### Which of the crystals of space group C2 has the wanted effective hole mass

Which of 10 crystals of space group C2 has an effective hole mass of 1.529 mₑ, within 0.080 mₑ? To find out, I calculated the effective hole mass for one candidate at a time. I used PBE+D3(BJ) in Quantum ESPRESSO 7.5. Earlier calculations give the minimum direct gap for every candidate. We collect them in the following table.

| candidate | minimum direct gap (eV) |
|---|---|
| SiPbI6 | 0.82 |
| CuAuO4F2 | 0.86 |
| GaB5Sb3N3 | 0.78 |
| AlB5As3N3 | 1.52 |
| SiPbBr6 | 2.21 |
| AlB5P3N3 | 1.82 |
| TeSe11 | 0.37 |
| ZnHg2Se3 | 0.86 |
| SiPbCl6 | 3.58 |
| InB5Sb3N3 | 0.58 |

We use a trend to guide the search. For crystals of space group C2, earlier results link a larger minimum direct gap to a larger effective hole mass in most cases.

For the first run, I chose GaB5Sb3N3. Its calculated effective hole mass is 0.268 mₑ. The result falls short of the target. The next crystal needs a larger minimum direct gap. SiPbBr6 fits this with 2.21 eV. Its result is 1.519 mₑ. The result lies within the tolerance. This crystal is the answer, found after two runs.